## Finding the pressure that gives a target minimum optical phonon frequency for Ga2InAsP2 (P3m1)

Target: minimum optical phonon frequency of Ga2InAsP2 (P3m1) equal to 29.2 cm⁻¹ within 0.8 cm⁻¹, varying pressure. Method GFN1-xTB, code tblite. Only 0, 2, 4 and 6 GPa can be run, and nothing in between.

Starting at 0 GPa gives 37.7 cm⁻¹. Too high at the extreme setting means the remaining settings are all on one side. The next run uses 4 GPa and returns 29.2 cm⁻¹. The target was 29.2 cm⁻¹, and this result is within the tolerance, which ends the search.